Calculations with r2SCAN+rVV10 in VASP 6.6.1 were made, one candidate at a time, to find which of 8 crystals of three elements reached a volume per atom of 12.427 Å³, within 0.500 Å³. For all candidates, the mean atomic mass had already been established. It is listed below.

```
candidate  structure  mean atomic mass (u)
Ag2ClF        P4/mmm                 67.55
GeSeS         P6_3mc                 61.22
HfGeN2          R-3m                 69.78
MgZnO2           R3m                 30.42
In2Si2O7        C2/m                 36.16
TaMo3Te8        Imm2                124.13
Mg2SeS         P-4m2                 39.91
Ge2Sb2Se5       P3m1                 87.07
```

Earlier results for crystals of three elements showed that those with a higher mean atomic mass mostly had a larger volume per atom, and this guided the choice of candidates. First, Ge2Sb2Se5 was calculated, with a result of 24.629 Å³. The value exceeded the target, and MgZnO2, whose mean atomic mass of 30.42 u was lower, was calculated next. It gave 11.740 Å³. The last two results, joined by a straight line, pointed to a mean atomic mass of about 33.44 u. The nearest remaining candidate, In2Si2O7 with 36.16 u, gave 11.934 Å³. This was the crystal that had been sought, and the search ended there.